This search goes through 12 crystals that contain gallium, one at a time, until one shows a minimum direct gap of 4.05 eV within 0.10 eV. Method: revPBE+D3(BJ) in CP2K 2026.2.

Known volume per atom of the candidates, taken from earlier calculations:

<table>
<tr><th>candidate</th><th>volume per atom (Å³)</th></tr>
<tr><td>Li2AlGaO4 (C2/m)</td><td>8.34</td></tr>
<tr><td>GaN (wurtzite)</td><td>11.56</td></tr>
<tr><td>GaAlP2 (R3m)</td><td>19.81</td></tr>
<tr><td>Al2GaAs2P (Imm2)</td><td>21.45</td></tr>
<tr><td>Ga4InAs5 (I-4m2)</td><td>23.67</td></tr>
<tr><td>GaIn3P4 (P-43m)</td><td>23.95</td></tr>
<tr><td>GaB3P4 (P-43m)</td><td>13.14</td></tr>
<tr><td>AlGa2InO6 (R3)</td><td>10.25</td></tr>
<tr><td>GaN (rock salt)</td><td>9.51</td></tr>
<tr><td>Ga2AsP (P-4m2)</td><td>21.19</td></tr>
<tr><td>GaAlN2 (R3m)</td><td>10.87</td></tr>
<tr><td>AlGa6P7 (R3m)</td><td>19.89</td></tr>
</table>

In crystals that contain gallium, volume per atom is a useful guide, since earlier results mostly pair a larger volume per atom with a smaller minimum direct gap.

1. GaN (wurtzite) is calculated first and gives 1.87 eV.
2. Since the value is too low, Li2AlGaO4 is tried next for its smaller volume per atom of 8.34 Å³. It gives 5.08 eV.
3. A straight line through the last two results puts the target at a volume per atom of about 9.37 Å³. Of those left, GaN (rock salt) comes nearest (9.51 Å³) and gives 2.71 eV.

Search closed without a match. The results so far and the search rule put the wanted volume per atom between 8.34 Å³ and 9.51 Å³, but no untried candidate falls in that range. Closest: Li2AlGaO4, at 5.08 eV.